The task: among 12 films that contain gallium, find one with an ionisation energy of 5.4 eV, within 0.1 eV. Each candidate takes an r2SCAN+D3(BJ) calculation in the unnamed code, run one after another. Earlier calculations give the band gap of each candidate:

| candidate | crystal structure | film | band gap (eV) |
|---|---|---|---|
| AlGa2N3(110) | – | 10 Å, Al at the surface | 2.2 |
| Ga2InN3(110) | – | 10 Å, In at the surface | 0.4 |
| GaIn2AsP2(010) | Cc | 6.2 Å | 0.8 |
| AlGaInAs3(010) | Imm2 | 8.3 Å | 1.3 |
| Ga2O3(100) | Pbcn | 7.4 Å | 3.1 |
| Al3GaO6(11-20) | R-3 | 9.8 Å | 4.3 |
| GaInAsP(11-20) | R3m | 8.3 Å | 1.5 |
| Al2GaAsP2(010) | Imm2 | 3.9 Å | 2.3 |
| GaInS3(11-20) | R3c | 9.5 Å | 1.5 |
| YGaIn2N4(010) | Cm | 7.1 Å | 1.2 |
| Ga2SiGeO7(010) | Cm | 4.1 Å | 1.4 |
| ScGaCu2O4(11-20) | P-3m1 | 4.6 Å | 1.1 |

Earlier results show a rule for films that contain gallium: if the band gap is larger, the ionisation energy is mostly higher too. The choice follows this rule. We start with Ga2SiGeO7(010). Its ionisation energy comes out as 6.4 eV. Since the value is too high, the next candidate has a smaller band gap: Ga2InN3(110) with 0.4 eV, giving 4.8 eV. From the last two results, a linear estimate gives a band gap of about 0.8 eV. We take GaIn2AsP2(010), the nearest remaining crystal at 0.8 eV, and get 5.4 eV. So this is the crystal we wanted, found after three runs.